A maximum zone-centre phonon frequency without LO shift of 301.1 cm⁻¹, within 20.0 cm⁻¹, is the target of this search among 13 crystals of space group P4/mmm. For each candidate, the maximum zone-centre phonon frequency without LO shift is obtained from a separate PET-OMat-S calculation in UPET.

Earlier calculations provide the mean nearest-neighbour distance for each candidate. These values are collected below.

```
candidate   mean nearest-neighbour distance (Å)
Sc3GaN4                                  2.1907
TiAl3                                    2.8114
Ti3Ag5                                   2.8368
TiCrPb2O6                                2.1243
TiAl4Ag2Mo                               2.7274
CuHgPb2O4                                2.1343
ScTi2BiO6                                2.1087
TaNbW2                                   2.8112
Mg6Zn2GaN                                2.4368
CsYCr2O6                                 2.0936
TaMn6PtN2                                2.0757
NiIrSi4                                  2.3850
CaMgSn2                                  3.2950
```

In earlier results for crystals of space group P4/mmm, the maximum zone-centre phonon frequency without LO shift is mostly lower when the mean nearest-neighbour distance is larger. The selection of candidates is based on this.

For Ti3Ag5, the first candidate, the calculated maximum zone-centre phonon frequency without LO shift is 213.3 cm⁻¹. The last result falls short of the target. A candidate with a smaller mean nearest-neighbour distance is therefore calculated: TiAl4Ag2Mo (2.7274 Å), which yields 297.6 cm⁻¹. This crystal is therefore accepted as the one looked for, and the search is concluded.